We want the strain along [100] under uniaxial stress at which YSc3AlInN6 (Pmm2) has a density of 5.22 g/cm³. A deviation of up to 0.01 g/cm³ is acceptable. The calculations use MACE-MPA-0 in MACE 0.3.16. Only the settings -1.6, -0.8, 0, +0.8 and +1.6 % are available for the calculations.

At 0 %, the calculation gives 5.26 g/cm³. Physics helps here: stretching a crystal usually lowers its density. The current value is too high. So we move to +0.8 %. Its result is 5.24 g/cm³. A straight line through the last two runs reaches the target at about +1.60 %. The nearest available setting is +1.6 %. It gives 5.21 g/cm³. This is within the tolerance. The search ends here.

All runs from this exercise are collected in the following table. The order is the order of calculation.

| strain (%) | density (g/cm³) |
|---|---|
| 0 | 5.26 |
| 0.8 | 5.24 |
| 1.6 | 5.21 |